Target: a transverse speed of sound of 1.907 km/s, within 0.100 km/s. Candidates: 15 crystals that contain vanadium. Method: PET-OMat-S in UPET, one candidate per run. The volume per atom of every candidate is known from earlier calculations:

```
candidate              volume per atom (Å³)
Ta4VN5 (P-6m2)                         10.5
Li3VS4 (P-43m)                         26.5
VWN2 (Pmm2)                             9.5
V2Cu2O7 (C2/m)                         15.0
Ta2VO6 (Cmmm)                          12.0
TiVO4 (Pc)                             10.5
Nb3V2N5 (C2/m)                         10.2
HfNb2VN4 (P2/m)                        10.7
VMn3Fe4Co4Si4 (P-43m)                  11.1
VMo4Si2Ge (I4/mcm)                     14.4
NbVC2 (P-6)                            11.1
VCu3Se3S (R3m)                         21.6
NbVSi2 (R-3m)                          15.9
CsV2P2 (I4/mmm)                        23.7
Ti3V2C2N3 (R3m)                         9.4
```

In earlier results for crystals that contain vanadium, those with a larger volume per atom mostly have a lower transverse speed of sound. The choice of candidate follows this trend. For Ta4VN5, the first candidate, the transverse speed of sound comes out as 3.991 km/s. A larger volume per atom should lower the result, so VCu3Se3S (21.6 Å³) follows and gives 2.081 km/s. By a linear estimate from the last two results, the target lies near a volume per atom of 22.6 Å³. The closest candidate left is CsV2P2 (23.7 Å³), which yields 2.257 km/s. Against the rule of thumb, CsV2P2 lands further from the target. The volume per atom alone does not decide the outcome, and the search continues. Since the result lies above the target, Li3VS4 comes next, with a larger volume per atom of 26.5 Å³. Its value is 1.870 km/s. That matches the target of 1.907 km/s, so this is the crystal sought. The search ends after four runs.